Here we look for a biaxial strain in the (001) plane that brings the mean nearest-neighbour distance of Ir5Ru3 (Amm2) to 2.673 Å. The tolerance is 0.002 Å. The runs use PET-OMat-S in UPET 0.3.1. The calculations can be done at -1.2, 0, +1.2 and +2.4 %. No other settings are available.

At 0 %, the first run gives 2.694 Å. The last value was too high. Since stretching a crystal usually moves its atoms apart, the right move is toward -1.2 %. The result there is 2.672 Å. That falls within the tolerance. We are done after two runs.